Suppose we need a band gap of 2.9 eV, within 0.2 eV, and have 9 crystals that contain oxygen to choose from. Using r2SCAN in the unnamed code, we calculate the band gap of one candidate after another.

The mean atomic mass of every candidate is already known:

| candidate | mean atomic mass (u) |
|---|---|
| WO (NiAs type) | 99.92 |
| SrBi2O6 (P-31m) | 66.84 |
| Ca2SeO (R-3m) | 43.78 |
| CaTiO3 (Pnma) | 27.19 |
| MgO (P3m1) | 20.15 |
| ScOF (P4/nmm) | 26.65 |
| TlO2 (P4/nmm) | 78.79 |
| NaNbO3 (cubic perovskite) | 32.78 |
| Ba2SeO (P4/mmm) | 92.41 |

We can use a trend from earlier results: in crystals that contain oxygen, a higher mean atomic mass usually comes with a smaller band gap.

1. The calculation for ScOF, the first candidate, gives 4.9 eV.
2. To come down, we choose SrBi2O6, whose mean atomic mass is higher, at 66.84 u. Its result is 1.8 eV.
3. A linear estimate from the last two results points to a mean atomic mass near 52.58 u. The closest remaining candidate is Ca2SeO, at 43.78 u, which gives 2.1 eV.
4. This lies below the target. A crystal with a lower mean atomic mass comes next, namely CaTiO3 (27.19 u), and the result is 2.8 eV.

This is the crystal we were looking for.